Among 8 crystals that contain oxygen, one with an effective electron mass of 0.815 mₑ, within 0.020 mₑ, is wanted. The calculations are done with PBEsol+SOC in VASP 6.6.1, candidate by candidate. Before these calculations, the structures had been relaxed with another method, PBEsol.

For each candidate we already have the band gap from previous calculations:

| candidate | structure | band gap (eV) |
|---|---|---|
| Zr3HfO8 | P-4m2 | 4.1 |
| LaSbO3 | R3m | 3.5 |
| ScSbO3 | R3m | 3.3 |
| GdInO3 | P-3m1 | 1.3 |
| LaCO | C2/m | 2.9 |
| GdInO3 | P3m1 | 1.6 |
| YCO | C2/m | 2.9 |
| SnO2 | rutile | 0.9 |

In earlier results for crystals that contain oxygen, the band gap and the effective electron mass mostly rise together, so a larger band gap points to a larger effective electron mass. This guides the choice.

1. First, we calculate GdInO3 (P3m1). The result is 0.267 mₑ.
2. That is too low. Moving to a larger band gap, we take ScSbO3, whose band gap is 3.3 eV. Its result is 0.599 mₑ.
3. Since the result is below the target, we look for a larger band gap. Zr3HfO8, at 4.1 eV, gives 0.809 mₑ.

This crystal is the one we were looking for, so the search ends after three runs.